## Screening crystals of two elements for a target mean nearest-neighbour distance

Out of 14 crystals of two elements, I wanted one whose mean nearest-neighbour distance came to 2.8507 Å within 0.0300 Å. I ran PET-MAD-S 1.6 calculations in UPET, one candidate after another. The table below gives the known mean atomic mass of each candidate.

| candidate | structure | mean atomic mass (u) |
|---|---|---|
| WC2 | P6_222 | 69.3 |
| AlAu | P4/nmm | 112.0 |
| Ti3Ru | Cmcm | 61.2 |
| GaAg3 | R-3m | 98.3 |
| V5Si | Cmmm | 47.1 |
| TiGe | rock salt | 60.2 |
| ZrW2 | cubic Laves | 153.0 |
| InAu5 | R32 | 183.3 |
| GeSe | rock salt | 75.8 |
| Si2C | P-3m1 | 22.7 |
| Al3Ag | Cu3Au type | 47.2 |
| Ta2N | CdI2 type | 125.3 |
| AuSn4 | I4_1/a | 134.4 |
| RuSn2 | I4/mcm | 112.8 |

Among crystals of two elements, earlier results showed mean atomic mass and mean nearest-neighbour distance mostly rising together: a higher mean atomic mass usually meant a larger mean nearest-neighbour distance. This guided the choice. The search began with Ta2N, for which I got 2.1764 Å. That was too low, so I took a crystal with a higher mean atomic mass next: InAu5, with a mean atomic mass of 183.3 u. It gave 2.9429 Å. Too high, so I moved to a lower mean atomic mass and tried ZrW2, whose mean atomic mass is 153.0 u. The result was 2.8586 Å. The result was within the tolerance, so the search among the crystals ended here after three runs.